We search 12 crystals that contain phosphorus for a volume per atom of 25.691 Å³, allowing 0.300 Å³. The candidates are calculated one after another with MACE-MPA-0, using MACE 0.3.16. We already know the mean atomic mass of each candidate. The values are these:

```
candidate          mean atomic mass (u)
Al3AsP2 (I-4m2)                      36
ZnNiPCl (I-4m2)                      48
Al2In2AsP3 (Pmm2)                    56
Ga4Sb2AsP (Cm)                       79
Al2Ga4As3P3 (P1)                     54
In3AsPN (Pm)                         77
AlInP2 (R-3m)                        51
Ba3ZnP2O (P4/mmm)                    79
AlGa2BP4 (Cm)                        38
Al3Ga2As2P3 (R3m)                    46
Cd3AsP (Cmme)                        89
GaPO4 (C222_1)                       27
```

In crystals that contain phosphorus, as earlier results show, the volume per atom is mostly larger where the mean atomic mass is higher. This points to which candidate to take.

The first candidate is AlGa2BP4, with a volume per atom of 18.456 Å³. Since the value is too low, we choose Ga4Sb2AsP, whose mean atomic mass is higher, at 79 u. Its result is 25.741 Å³. No further crystals need to be checked, since this one is within the tolerance of the target.